Among 13 crystals that contain niobium, one with a bulk modulus of 175.31 GPa within 10.00 GPa is sought. MACE-MPA-0 calculations in MACE treat one candidate at a time. The table lists the volume per atom of every candidate, taken from earlier calculations.

```
candidate   structure  volume per atom (Å³)
TaNb2CN2         C2/m                  11.1
TaNbTl6Se8      P-43m                  31.1
NbCrMo2N4       P-6m2                   9.9
NbSn3S8          R-3m                  23.7
HfNb3O8          Pmmm                  12.4
ScNbB2         Pmc2_1                  12.2
HfTiNbN3         Imm2                  10.8
NbW2MoC4         Cmm2                  10.6
NbCo2MoSi2     Pmn2_1                  12.9
ZrNb3O8          Pmmm                  12.5
Ti2NbN3          C2/m                  10.0
Nb2Si3C5          R3m                  11.9
Nb15Ga          Pm-3m                  18.0
```

Among crystals that contain niobium, a larger volume per atom has mostly gone with a lower bulk modulus in earlier results. The choice of the next candidate relies on this, within crystals that contain niobium only. The search begins with HfTiNbN3, whose bulk modulus comes out at 263.48 GPa. The next candidate, NbCo2MoSi2, has a larger volume per atom of 12.9 Å³ and gives 244.76 GPa. Too high: the search moves to a larger volume per atom, choosing Nb15Ga (18.0 Å³). The result is 169.56 GPa. This crystal is the one sought, and the search ends after three runs.